The density of states near the Fermi level of PtMo3 (Pm-3n) should come to 1.056 states/eV per atom, within 0.005 states/eV per atom. The pressure that achieves this is sought with LAK in VASP. The available settings are 0, 5, 10 and 20 GPa, and nothing in between can be run.

The first run, at 0 GPa, gives 1.109 states/eV per atom.

Already at an end of the range, the first run gave a value that is too high. That leaves settings on one side only. Next is 10 GPa, which gives 1.056 states/eV per atom. This lies within the tolerance. Done in two runs.